## Effect of share of As replaced by P on the lattice parameter a of Ga5InSb3As3 (Cm), with a target value in view

I search for the share of As replaced by P that brings the lattice parameter a of Ga5InSb3As3 (Cm) to 14.0105 Å ± 0.0200 Å, calculating with SevenNet-l3i5 in SevenNet. Available settings: 0, 33.3, 66.7 and 100 %. Calculations at other settings are not possible.

My first run is at 33.3 %. It gives 14.0410 Å.

The value is above the target. To find the direction, I run a second point at 0 %, which gives 14.1622 Å.

The value moved away from the target, so I go the other way, to 66.7 %. It gives 13.9578 Å.

I found no setting that works. The target of 14.0105 Å lies between the results for 33.3 % and 66.7 %, which are neighbours in the list, yet both miss the tolerance. Closest: 33.3 %, with 14.0410 Å. Linear interpolation puts the target near 46 %.